## Choosing the biaxial strain in the (100) plane that gives NiPd2PtGe4 (Pm) a wanted volume per atom

We look for the biaxial strain in the (100) plane at which NiPd2PtGe4 (Pm) has a volume per atom of 16.14 Å³. A deviation of up to 0.03 Å³ is accepted. The calculations use SevenNet-l3i5 in SevenNet 0.13.0. We can run calculations at the following settings only: -3, -1.5, 0, +1.5 and +3 %.

The first setting tried is 0 %. The calculation gives 15.95 Å³. At this point the value is too low. The relevant fact is that stretching a crystal usually gives it more volume. This points to +1.5 % as the next setting. The run gives 16.12 Å³. The result falls inside the tolerance. The search is complete.